The task is to find the biaxial strain in the (0001) plane at which the mean nearest-neighbour distance of CuHClF (R3m) reaches 1.554 Å, within 0.001 Å. We answer it with PBE+D3(BJ) calculations in GPAW 26.7.0. Calculations are available only at -1, 0, +1 and +2 %, so the answer has to be chosen from among these settings.

A first calculation at 0 % yields 1.549 Å. As the value we have is too low, we use the fact that stretching a crystal usually moves its atoms apart to decide where to go next. This points to +2 %, for which the calculation gives 1.559 Å. A linear estimate based on the last two runs gives about +1.0 %. The nearest possible setting, +1 %, yields 1.554 Å. That is close enough to the target, and the search is complete after three runs.